Calculations with LDA, run in CP2K, are used here to find which of 12 crystals of space group Cmcm that contain hydrogen has a formation energy of 0.177 eV/atom, within a tolerance of 0.030 eV/atom, testing one candidate at a time. The starting point is the mean nearest-neighbour distance of each candidate, which earlier calculations have already supplied:

| candidate | mean nearest-neighbour distance (Å) |
|---|---|
| CoHS2 | 1.9087 |
| NiHS2 | 1.9075 |
| ZrH4 | 1.9228 |
| CoSnH3 | 1.4821 |
| GeH4 | 1.0509 |
| CrHSe2 | 2.1072 |
| NiSnH3 | 1.4403 |
| SnH4 | 1.1053 |
| SiH4 | 1.0331 |
| MnHSe2 | 2.1027 |
| TiHS2 | 1.9912 |
| CoHSe2 | 2.0358 |

For crystals of space group Cmcm that contain hydrogen, earlier results suggest a useful rule: where the mean nearest-neighbour distance is larger, the formation energy is mostly lower. This helps decide which candidate to try.

1. For SnH4, tried first, the formation energy is 0.071 eV/atom.
2. The last result lies below the target, which calls for a smaller mean nearest-neighbour distance. The candidate SiH4, at 1.0331 Å, yields 0.254 eV/atom.
3. A straight line through the last two results puts the target at a mean nearest-neighbour distance of about 1.0635 Å. Of the candidates left, GeH4 comes nearest (1.0509 Å), and it gives 0.179 eV/atom.

The target of 0.177 eV/atom has now been reached closely enough, and this crystal ends the search after three runs.